We look among 12 crystals that contain tin for a minimum direct gap of 3.523 eV, within 0.090 eV. The minimum direct gap is computed for a single candidate at a time, using PBEsol in GPAW 26.7.0. The mean nearest-neighbour distance of every candidate is already known from earlier calculations. Here they are.

```
candidate           mean nearest-neighbour distance (Å)
Si2SnCO8 (P-4m2)                                  1.536
Ba2TiSnO6 (Pmm2)                                  2.134
Rb2SnPbF6 (P4/mmm)                                2.532
SiSn5C6 (P31m)                                    2.049
ZrTiSn2O6 (R3m)                                   1.999
Rb2CaSnIBr5 (Pmmm)                                3.088
SnSiO4 (I-4)                                      1.692
SiGeSnO6 (P2)                                     1.702
Si3Ge5Sn2 (Imm2)                                  2.450
Si3Sn3N8 (P-6)                                    1.823
GaSnCl5 (Immm)                                    2.409
Nb2SnPb3O9 (P-3m1)                                2.102
```

The choice follows a trend seen in earlier results for crystals that contain tin. In these crystals, the minimum direct gap mostly falls as the mean nearest-neighbour distance rises. A larger mean nearest-neighbour distance usually means a smaller minimum direct gap.

The search begins with GaSnCl5. The calculation gives 1.959 eV. That is too low. So the next crystal should have a smaller mean nearest-neighbour distance. We pick SnSiO4, with 1.692 Å. It gives 3.530 eV. So the search has found its crystal. It took two runs.